The question is at which biaxial strain in the (010) plane the in-plane stress of Ni3IrSi4 (Pm) reaches 1.7 GPa, within 0.2 GPa. We answer it with PBEsol calculations in VASP. Each run must use one of the settings -1.5, -0.75, +0.75 and +1.5 %. Other settings are not available.

At −0.75 %, the first calculation gives −1.2 GPa.
Known from physics: more stretching needs more tensile stress. With the current value too low, the search moves to +0.75 % and obtains 0.9 GPa.
From a linear estimate through the two most recent runs, the target should lie at about +1.32 %. The next run is at +1.5 %, the nearest available setting, and gives 1.7 GPa.
The target is reached within the tolerance after three runs, and the search is complete.